Which of 10 films that contain nitrogen has an ionisation energy of 5.174 eV, within 0.080 eV? This is found by calculations with PW91 in SIESTA, one candidate at a time. Values of mean nearest-neighbour distance from earlier calculations are available for all candidates. They are shown here.

```
candidate            crystal structure                    film  mean nearest-neighbour distance (Å)
GaN(001)                             –  8 Å, Ga at the surface                                2.112
Al2Ga5In3N10(11-20)                  –  8 Å, Al at the surface                                1.934
Sc2Ga5In3N10(11-20)                  –  8 Å, Sc at the surface                                1.981
Li2SnN2(10-11)                   P-3m1                   7.6 Å                                2.146
Al2PN(11-20)                       R3m                   6.9 Å                                1.994
GaInN2(11-20)                        –  8 Å, In at the surface                                1.986
In2PN(11-20)                      P3m1                   9.7 Å                                2.268
Li2HfN2(10-11)                   P-3m1                  10.0 Å                                2.002
LaCuNCl(11-20)                     R3m                   8.0 Å                                2.022
LaVN2F2(110)                      Imma                   8.0 Å                                1.892
```

It has been found for films that contain nitrogen that, where the mean nearest-neighbour distance is larger, the ionisation energy is mostly lower. This guides the search.

The first choice is LaVN2F2(110), with a result of 5.281 eV. Too high a value is found. Next comes Al2Ga5In3N10(11-20), whose mean nearest-neighbour distance is larger, at 1.934 Å. The result is 5.611 eV. The result for Al2Ga5In3N10(11-20) moved away from the target. This goes against the rule of thumb. So the mean nearest-neighbour distance is not all that counts. The search is continued. We are above the target and go to a larger mean nearest-neighbour distance: the calculation for GaInN2(11-20), with a mean nearest-neighbour distance of 1.986 Å, yields 5.402 eV. The target is placed at a mean nearest-neighbour distance of about 2.043 Å by a straight line. The nearest candidate left is LaCuNCl(11-20), with 2.022 Å. It gives 3.438 eV. From a straight line through the last two results, about 1.990 Å is expected for the mean nearest-neighbour distance. Al2PN(11-20) is nearest among those left, with 1.994 Å. It gives 5.185 eV. The target of 5.174 eV is met by this crystal. The search stops here.